Adjusting biaxial strain in the (001) plane to reach a specified c-axis lattice thermal conductivity at 300 K in C (diamond)

For C (diamond), the biaxial strain in the (001) plane is varied until the c-axis lattice thermal conductivity at 300 K comes to 2566 W/(m K), within 40 W/(m K). The calculations use PBEsol in Quantum ESPRESSO 7.5. The choice of setting is restricted to -2, -1, +1 and +2 %.

The search begins at +2 %, which gives 1971 W/(m K). Because the first run sat at the edge of the range and its value was too low, the search can only move in one direction. +1 % is next and yields 2164 W/(m K). The last two results, joined by a straight line, reach the target at about −1.1 %. At −1 %, the nearest available setting, the result is 2563 W/(m K). This matches the target within tolerance. Three runs in total.